Finding the strain along [001] under uniaxial stress that gives GeO2 (rutile) a target minimum direct gap

At what strain along [001] under uniaxial stress does the minimum direct gap of GeO2 (rutile) come to 1.036 eV, within 0.020 eV? To find out, we ran PBEsol calculations in SIESTA 5.4.2 at several settings. The calculations can only be carried out at -3.6, -2.4, -1.2 and 0 %, so the answer has to come from among these settings.

The search begins at −2.4 %, where the value is 1.170 eV.

Since the value is too high and one point alone gives no direction, we try −1.2 % next, which yields 1.042 eV. That is close enough to the target of 1.036 eV, and no further runs are needed.